# Using strain along [11-20] under uniaxial stress to steer Mg2GeSnO6 (R3) toward a chosen minimum direct gap

The aim is to find the strain along [11-20] under uniaxial stress at which Mg2GeSnO6 (R3) has a minimum direct gap of 3.194 eV, to within 0.008 eV. The runs use revPBE+D3 in SIESTA. The crystal structures had been relaxed with PBE before these calculations. The settings available for the runs are -1, 0, +1 and +2 %, and no others.

Run one is at 0 %. It gives 3.171 eV. This falls short of the target. A second run at +2 % shows how the value responds, giving 3.038 eV. The last step made things worse, so the next setting, -1 %, lies on the other side. It gives 3.195 eV. The value lies within the tolerance of the target, so no further runs are needed. The runs, interpolated, would give exactly 3.194 eV at about -0.96 %.